Biaxial strain in the (0001) plane as a route to a target minimum direct gap in NaNbO3 (R3m)

Task: find the biaxial strain in the (0001) plane that gives NaNbO3 (R3m) a minimum direct gap of 3.846 eV, within 0.006 eV. The answer comes from r2SCAN calculations done in the unnamed code. The available settings are -1.5, -0.75, 0, +0.75 and +1.5 %, and no others can be run.

Starting at −1.5 %, the calculation gives 3.812 eV. The result of the first run, taken at an end of the available settings, is too low. This leaves the settings on one side only. With −0.75 %, the calculation gives 3.846 eV. This is within the tolerance. The search is complete.